**Si7C (Cm): strain normal to the plane controlled by biaxial strain in the (001) plane**

Target: a strain normal to the plane of 0.716 % ± 0.100 % for Si7C (Cm). Setting varied: biaxial strain in the (001) plane. Method: Tersoff, run in LAMMPS. Runs are possible only at the following settings: -1.5, -0.75, +0.75 and +1.5 %.

The first run, at +0.75 %, gives -0.632 %. -1.5 % is chosen next, because the value is too low and a crystal that is stretched in a plane usually gets thinner across it. It gives 1.318 %. Drawing a straight line through the last two results puts the target near -0.81 %. The run at -0.75 %, the nearest setting, gives 0.660 %. This lies within the tolerance of the target, so no further run is needed. Total: three runs.